Finding the biaxial strain in the (001) plane at which KY2CuS4 (Cmcm) has the desired density

Runs with PBEsol in the unnamed plane-wave code were used to locate the biaxial strain in the (001) plane at which the density of KY2CuS4 (Cmcm) equals 3.837 g/cm³ to within 0.005 g/cm³. The set of possible settings is fixed: -1, -0.5, 0, +0.5 and +1 %.

The first run, at 0 %, gives 3.866 g/cm³.

So far the value is too high. The next setting follows from the fact that stretching a crystal usually lowers its density, which points to +0.5 %. Its result is 3.840 g/cm³.

That meets the target within the tolerance, and the search ends there.